### Locating a crystal with a given density among crystals that contain carbon

Using PBE in VASP, we calculate the density of 11 crystals that contain carbon one at a time until one comes to 11.586 g/cm³, within 0.300 g/cm³. The mean atomic mass is already known for every candidate and is listed below.

| candidate | structure | mean atomic mass (u) |
|---|---|---|
| Ti2Ta2VC5 | R-3m | 56.86 |
| MoSiC2 | P-4m2 | 37.01 |
| Hf6AlC7 | R-3m | 84.43 |
| Zr4HfC2N3 | Cm | 60.94 |
| ZrNbC2 | R-3m | 52.04 |
| Ti4GeC3 | P-43m | 37.52 |
| Ta8C5 | R-3m | 115.97 |
| ScTaC2 | P6_3/mmc | 62.48 |
| Ta2Si3C5 | R3m | 50.62 |
| TaSbC2 | P3m1 | 81.68 |
| NbV3C4 | P4/mmm | 36.72 |

For crystals that contain carbon, previous results suggest that the density is mostly higher where the mean atomic mass is higher. The choice is guided by this.

The first candidate is ZrNbC2, with a density of 7.153 g/cm³. To bring the value up, we pick Hf6AlC7, whose mean atomic mass of 84.43 u is higher. This yields 11.477 g/cm³. The search is therefore over: this crystal meets the requirement.